**Finding the biaxial strain in its plane that gives GaSe (single layer) a chosen band gap**

Here the task is to find the biaxial strain in its plane that brings the band gap of GaSe (single layer) to 1.49 eV, with a tolerance of 0.04 eV. The runs are done with AM05 in SIESTA. Runs are possible at -1.2, 0, +1.2 and +2.4 %, and at no other settings.

To start, I take 0 % and get 2.03 eV. That is too high, and a single run does not tell me which way to go, so I try -1.2 % next. This gives 2.33 eV. A straight line through the last two runs reaches the target at about +2.2 %. The nearest setting available is +2.4 %, which gives 1.49 eV. This is near enough to 1.49 eV, and the search is finished.

For reference, here are all of these runs in the order I carried them out.

```
strain (%),band gap (eV)
0,2.03
-1.2,2.33
2.4,1.49
```